I had 15 crystals of space group C2/m that contain oxygen and wanted one with a band gap of 3.49 eV, give or take 0.20 eV. Using r2SCAN+rVV10 in VASP, I calculated the band gap for one candidate after another. Before these calculations, I had relaxed the crystal structures with PBE.

I started from the known mean atomic mass of each candidate:

```
candidate  mean atomic mass (u)
Sr2RuSnO6                 49.10
ZrSi3O8                   25.29
GaInO3                    46.51
Mg3ZnO4                   25.29
Sr2TiSnO6                 43.78
Sr2ZrSnO6                 48.12
Ge3SnO8                   38.72
HfRuPb2O6                 79.00
AlGaO3                    28.94
Ca2HfTeO6                 48.22
Sr2NbSnO6                 48.29
Sr2ZrPbO6                 56.97
Al2O3                     20.39
CrPtO2                    69.77
TiV2WO8                   38.47
```

In earlier results for crystals of space group C2/m that contain oxygen, a higher mean atomic mass is mostly paired with a smaller band gap. I used that pattern to decide which candidate to try.

I began with Al2O3 and got 5.11 eV.

That is too high, so next comes a crystal with a higher mean atomic mass: TiV2WO8, with 38.47 u. It gives 0.00 eV.

That is too low, so next comes a crystal with a lower mean atomic mass: Mg3ZnO4, with 25.29 u. It gives 3.75 eV.

The result is above the target, so I picked AlGaO3, whose mean atomic mass is higher at 28.94 u. It gives 3.59 eV.

So this is the crystal the search was meant to find.